This page tracks a search through 11 films that contain nitrogen for an electron affinity of 4.63 eV within 0.08 eV, with each candidate calculated separately in GPAW 26.7.0 at the PBE+D3(BJ) level. The geometries were taken from an earlier relaxation with PBE. Below is the band gap of every candidate as obtained in earlier calculations.

| candidate | crystal structure | film | band gap (eV) |
|---|---|---|---|
| AlBN2(11-20) | – | 7 Å, N at the surface | 2.459 |
| Al3AsN2(100) | Imm2 | 8.2 Å | 1.473 |
| Al2PN(11-20) | P3m1 | 7.0 Å | 1.532 |
| Ga2AsN(11-20) | P3m1 | 5.4 Å | 0.520 |
| GaN(110) | zinc blende | 9.6 Å | 1.525 |
| InN(110) | zinc blende | 7.1 Å | 0.639 |
| Ge2N2O(010) | Cmc2_1 | 5.8 Å | 1.614 |
| ZnSiN2(11-20) | R3m | 9.3 Å | 1.151 |
| Li4IN(11-20) | R-3m | 5.8 Å | 1.743 |
| B2AsN(010) | C2/m | 6.6 Å | 0.304 |
| Ga2PN(11-20) | R3m | 3.6 Å | 2.281 |

Earlier results for films that contain nitrogen show that those with a larger band gap mostly have a smaller electron affinity, and this guides which candidate to try next.

1. For GaN(110), the first candidate, the calculation yields 4.26 eV.
2. Below target. A candidate with a smaller band gap is taken: ZnSiN2(11-20), band gap = 1.151 eV, giving 4.26 eV.
3. Because the result is too low, we choose InN(110) next, whose band gap of 0.639 eV is smaller. Its value is 4.62 eV.

This is the crystal we were looking for, so the search ends here, after three runs.